## TiO2 (I4_1/amd): surface energy as a function of thickness of a film with (110) faces

Which thickness of a film with (110) faces gives TiO2 (I4_1/amd) a surface energy of 1.39 J/m²? The tolerance is 0.02 J/m². Runs with PBEsol in VASP 6.6.1 settle this. Each run must use one of the settings 4, 6.7, 9.3 and 12 Å.

Starting at 4 Å gives a value of 1.59 J/m². The opening run used the extreme setting at one end. Its value lay above the target. The remaining candidates all lie on one side of it. Of these, 9.3 Å comes next. It yields 1.29 J/m².

The target falls between the runs at 4 Å and 9.3 Å. The next run is placed at 6.7 Å. The result is 1.38 J/m². The tolerance is met. The search is complete after three runs.